# Locating the biaxial strain in the (001) plane at which NbTeF2 (P4/mmm) reaches a target mean nearest-neighbour distance

Calculations with PBEsol in GPAW 26.7.0 determine at which biaxial strain in the (001) plane the mean nearest-neighbour distance of NbTeF2 (P4/mmm) comes to 2.203 Å within 0.003 Å. The available settings are limited to 0, +1.2, +2.4 and +3.6 %.

The first run, at 0 %, gives 2.184 Å.

We know that stretching a crystal usually moves its atoms apart. As the present value is too low, the search continues with +1.2 % and obtains 2.201 Å. This lies within the tolerance of the target, and the search ends here.